Target: a maximum zone-centre phonon frequency without LO shift of 364 cm⁻¹, tolerance 9 cm⁻¹, among 9 crystals of three elements. The calculations use LDA in CP2K and treat one candidate at a time.

From earlier calculations, the candidates have the following volumes per atom:

```
candidate         volume per atom (Å³)
GaInS3 (R32)                     19.55
Al2CoNi (P4/mmm)                 11.06
Al3Sb2As (Imm2)                  26.23
HgZnTe2 (P-4m2)                  30.47
In2TeSe (P-6m2)                  31.42
Sb2Te2Se (R-3m)                  29.48
SnPbO3 (P4mm)                    13.27
ZnHg3Se4 (Amm2)                  26.46
CoNiGe4 (R-3m)                   14.36
```

Earlier results on crystals of three elements guide the selection. Where the volume per atom is larger, the maximum zone-centre phonon frequency without LO shift is mostly lower.

1. We start with Al3Sb2As. Its maximum zone-centre phonon frequency without LO shift comes out as 350 cm⁻¹.
2. The result falls short of the target. We move to a smaller volume per atom and pick GaInS3 (19.55 Å³), which gives 360 cm⁻¹.

The value falls within the tolerance, which makes this the crystal the search looks for.